Locating a given bulk modulus among crystals that contain arsenic

The question addressed was which of 10 crystals that contain arsenic would have a bulk modulus of 173 GPa with a tolerance of 3 GPa. Calculations with PBEsol in VASP 6.6.1 were performed on one candidate at a time.

The following table records the volume per atom of the candidates, taken from calculations made earlier.

| candidate | structure | volume per atom (Å³) |
|---|---|---|
| Ca2AsI | R-3m | 29.89 |
| Al2BSbAs2 | Imm2 | 21.29 |
| La4AsN3 | Pm-3m | 21.03 |
| Al2GaIn2As5 | Cm | 24.82 |
| Al2GaAs3 | Imm2 | 22.85 |
| K4AgAuAs2 | C2/m | 28.81 |
| Al2Ga3As2P3 | Imm2 | 21.22 |
| Al4AsP3 | Cm | 21.05 |
| NaAs | P2_12_12_1 | 23.87 |
| TiWAs2 | Imm2 | 16.08 |

In earlier results for crystals that contain arsenic, crystals whose volume per atom was larger mostly had a lower bulk modulus. Candidates were chosen with this in mind.

1. Starting with La4AsN3, the calculation gave 101 GPa.
2. Being too low, the result led to the choice of TiWAs2, a crystal with a smaller volume per atom of 16.08 Å³, which yielded 174 GPa.

This crystal satisfied the requirement of 173 GPa, and the search closed after two runs.